The share of Pt replaced by Cu at which the lattice parameter a of PtSi (Pnma) reaches 5.6393 Å within 0.0060 Å is sought. It is determined by PET-OMat-S calculations with UPET. Runs are restricted to 0, 6.25, 12.5 and 25 %, and no other settings can be used.

A first run is made at 25 %, giving 5.5327 Å. The opening run at the outermost setting gave too low a value. The search was accordingly continued on the only side left, with 6.25 %, for which 5.6373 Å was obtained. The target of 5.6393 Å is thus met within the tolerance, and the search is concluded after two runs.